We look for the biaxial strain in the (001) plane that brings the volume per atom of SiGeSnN4 (Cm) to 10.294 Å³, within 0.020 Å³, calculating each setting with PBEsol in VASP. We can only run the calculations at -1, -0.5, 0, +0.5 and +1 %.

The first run, at 0 %, gives 10.449 Å³. Because stretching a crystal usually gives it more volume and the current value is too high, the next setting to try is -1 %. This yields 10.281 Å³.

That result is close enough to the target of 10.294 Å³, and we stop after two runs. Interpolation between the runs puts the exact value of 10.294 Å³ at roughly -0.923 %.